I look for the biaxial strain in the (0001) plane that gives SrBiAsO6 (P312) a minimum direct gap of 1.95 eV, within 0.04 eV. Method: r2SCAN, run in the unnamed plane-wave code. The available settings are -2.4, -1.2, 0, +1.2 and +2.4 %, and nothing in between.

The first run, at 0 %, gives 2.34 eV. Above the target. To find the direction, I add a run at +1.2 %. It gives 2.13 eV.

Drawing a straight line through the last two results, I expect the target at about +2.2 %. At +2.4 %, the nearest setting, the result is 1.92 eV. That meets the target of 1.95 eV, and I end the search.